Searching crystals of space group P1 for a crystal with a given effective electron mass

One candidate at a time, PBE calculations in VASP 6.6.1 give the effective electron mass of 12 crystals of space group P1, until one reaches 0.552 mₑ within 0.050 mₑ. A prior relaxation with PBEsol provided the crystal structures for these calculations.

The table below collects the band gap of all candidates, as obtained in earlier calculations.

| candidate | band gap (eV) |
|---|---|
| Al3GaIn2N6 | 2.0 |
| SiGe3N4O2 | 3.3 |
| ScAl4GaIn2O12 | 3.2 |
| ScInSiGeO7 | 3.4 |
| YSc2AlN4 | 0.4 |
| Al2Ga3InAs2N4 | 1.3 |
| TaNbV2O10 | 1.7 |
| Ge2Sn2TeSeS2 | 0.3 |
| HfSiCO6 | 4.8 |
| AlGaIn4As4P2 | 0.4 |
| AlGa3In2N6 | 1.4 |
| SiGeSn2O8 | 2.6 |

In crystals of space group P1, the effective electron mass is mostly larger when the band gap is larger, as earlier results show. The search uses this trend to pick candidates.

For AlGa3In2N6, the first candidate, the result is 0.150 mₑ.

Since the value is below the target, a crystal with a larger band gap is chosen next. This is SiGeSn2O8, at 2.6 eV, and it gives 0.569 mₑ.

With this value inside the tolerance, the crystal is the one sought, and the workflow finishes after two runs.